Selection of crystals of space group P3m1 by effective hole mass

The search looked for an effective hole mass of 0.52 mₑ, within 0.08 mₑ, among 11 crystals of space group P3m1. Each candidate was calculated in turn in VASP at the revTPSS level. All crystals were taken in structures that had already been relaxed with PBEsol. Below, each candidate is listed with its band gap, taken from earlier calculations.

| candidate | band gap (eV) |
|---|---|
| ZnS | 2.37 |
| HfSi2SnO8 | 3.30 |
| Al2InAsP2 | 0.74 |
| Y2ScAlGa4N8 | 1.78 |
| Si2GeSnO8 | 2.86 |
| Ga2BP3 | 0.81 |
| ZnCdSe2 | 0.96 |
| ZnHgS2 | 0.59 |
| MgZn2SeS2 | 2.01 |
| SiPbC2 | 0.32 |
| HfSiC2 | 0.62 |

Among crystals of space group P3m1, a larger band gap had mostly gone with a larger effective hole mass in earlier results. The choice was guided by this.

For the first candidate, MgZn2SeS2, the result was 0.37 mₑ. Too low. The search moved to a larger band gap and chose ZnS, at 2.37 eV, which gave 0.40 mₑ. Since the value fell short of the target, the next candidate was Si2GeSnO8, with a larger band gap of 2.86 eV. Its result was 2.17 mₑ. The search stopped at this point. Its guiding rule, applied to the results obtained so far, pointed to a band gap between 2.37 eV and 2.86 eV. No untried candidate had a band gap in that interval. The nearest value found was 0.40 mₑ, for ZnS.